Target: a transverse speed of sound of 2.1 km/s, within 0.1 km/s. The candidates are 9 crystals of three elements. We run SOGGA11 calculations in VASP, one crystal after another. The volume per atom of every candidate is already known from earlier calculations. Here they are.

```
candidate,structure,volume per atom (Å³)
ZnGeAs2,I-42d,22.7
ZnSnAs2,I-42d,25.5
Ca2AuP,Heusler,23.9
V2SnC,P6_3/mmc,14.2
Ba2AuP,Heusler,31.3
B3PN2,Imm2,7.5
RuSbO3,R3c,11.2
Sr2AuP,Heusler,28.2
Mg3BN3,P4/mmm,10.7
```

Earlier results for crystals of three elements show a trend. Those with a larger volume per atom mostly have a lower transverse speed of sound. We use this to guide the choice.

First up is Ba2AuP, with a transverse speed of sound of 1.7 km/s. This is too low. So we pick a crystal with a smaller volume per atom: Sr2AuP, at 28.2 Å³. It gives 2.0 km/s. This is the crystal the search was after. It took two runs to find it.